Target: a Young's modulus of 410.31 GPa (tolerance 3.00 GPa) for BP (zinc blende), to be reached by adjusting the pressure. Method PBEsol, code Quantum ESPRESSO 7.5. Only the settings 0, 5, 10 and 20 GPa are available for runs.

Run 1, at 5 GPa: 390.94 GPa.

Too low. To find the direction, a second run follows at 10 GPa, giving 409.07 GPa.

10 GPa is the answer, with a result of 409.07 GPa.